The goal was to find, among 16 crystals that contain aluminium, a crystal with a density of states near the Fermi level of 0.713 states/eV per atom, give or take 0.020 states/eV per atom. Candidates were calculated one by one with LDA in CP2K 2026.2.

The mean nearest-neighbour distance of the candidates had been calculated before, and the values appear in the table below.

```
candidate,mean nearest-neighbour distance (Å)
Ti3Al4Mo3 (Amm2),2.504
Al3CoCu (P3m1),2.386
AlInP2 (P4/mmm),2.615
AlSb (rock salt),2.828
AlB3Sb2N2 (P3m1),1.968
Al3Co (P4/mmm),2.493
Al2Ga2AsN3 (Pm),1.963
Al2Ga3As3N2 (R3m),2.139
Al3Ni2Ag (P2/m),2.434
Al4Cu (Ccce),2.425
Al2Co (P-3m1),2.400
Al4Co (I4/m),2.608
AlBBiAs (P3m1),2.255
Al2Ni (antifluorite),2.406
AlGa3Bi3As (Pmm2),2.620
ZrAl (Cmcm),2.719
```

Previous calculations on crystals that contain aluminium had shown a tendency for the density of states near the Fermi level to be higher when the mean nearest-neighbour distance was larger. That tendency guided which candidate came next. First came Al3CoCu, and its density of states near the Fermi level turned out to be 0.265 states/eV per atom. Too low, and the search moved to a larger mean nearest-neighbour distance, choosing ZrAl (2.719 Å), which gave 0.716 states/eV per atom. That was close enough to 0.713 states/eV per atom, so this crystal was the one the search had been looking for. It took two runs.